### Screening crystals of two elements for a prescribed cohesive energy

Which of 13 crystals of two elements has a cohesive energy of 4.06 eV/atom, within 0.10 eV/atom? Candidates are calculated one at a time with PBEsol in VASP. The geometries used here come from an earlier relaxation with AFQMC. The table gives the known mean atomic mass for every candidate.

| candidate | mean atomic mass (u) |
|---|---|
| MgO (rock salt) | 20 |
| GeC (zinc blende) | 42 |
| ZnSe (zinc blende) | 72 |
| ZnS (zinc blende) | 49 |
| GaP (zinc blende) | 50 |
| BAs (zinc blende) | 43 |
| SiC (zinc blende) | 20 |
| MgS (zinc blende) | 28 |
| CdS (rock salt) | 72 |
| AlAs (zinc blende) | 51 |
| PbTe (zinc blende) | 167 |
| Be2C (antifluorite) | 10 |
| K2O (antifluorite) | 31 |

Earlier results are available for crystals of two elements. They show that the cohesive energy mostly falls as the mean atomic mass rises, so a higher mean atomic mass points to a lower cohesive energy. This guides the selection.

The search starts with BAs, which gives 5.07 eV/atom. Too high a result calls for a higher mean atomic mass. The candidate ZnSe, at 72 u, gives 2.96 eV/atom. A linear estimate gives a mean atomic mass of about 57 u. Among the remaining candidates, AlAs comes closest at 51 u. It gives 4.05 eV/atom. This crystal meets the target within the tolerance. The search is complete.